### Tuning the volume per atom of MgCd2Te2Se (P3m1) by biaxial strain in the (0001) plane

To find the biaxial strain in the (0001) plane at which MgCd2Te2Se (P3m1) had a volume per atom of 32.3 Å³, within 0.1 Å³, a series of SevenNet-l3i5+D3(BJ) calculations was run in SevenNet. Runs could be performed only at -1, 0, +1 and +2 %.

The first value obtained, at 0 %, was 32.0 Å³. The value so far was too low. Since stretching a crystal usually gives it more volume, the next run used +2 %, which gave 32.7 Å³. Drawing a straight line through the last two results placed the target near +0.9 %. The closest setting available was +1 %, and it gave 32.3 Å³. This was within the tolerance, and the search ended there.